Calculations with PBEsol in VASP 6.6.1 determine at which pressure the band gap of ScAl2BiO6 (I-42m) comes to 2.74 eV within 0.01 eV. The available settings are limited to 0, 4, 8 and 16 GPa.

The search begins at 0 GPa, which gives 2.64 eV. Since the first run starts from the edge of the range and gives too low a value, the search can only move one way. The run with 4 GPa follows and gives 2.70 eV. A linear estimate from the last two runs places the target near 6.7 GPa. We run the closest available setting, 8 GPa, and obtain 2.74 eV. The result meets the target of 2.74 eV within the tolerance, so the search stops after three runs.